# Tuning the mean nearest-neighbour distance of MgZnSe2 (R-3m) by strain along [0001] under uniaxial stress

This search concerns MgZnSe2 (R-3m): which strain along [0001] under uniaxial stress gives a mean nearest-neighbour distance of 2.7159 Å, within 0.0009 Å? Each run is a PBE calculation in VASP. The settings available for the runs are -2, -1, 0, +1 and +2 %, and no others.

We start at +1 % and get 2.7116 Å. Our value is too low, and stretching a crystal usually moves its atoms apart. The search therefore moves to +2 %, where we get 2.7164 Å. This is within the tolerance, so the search ends here.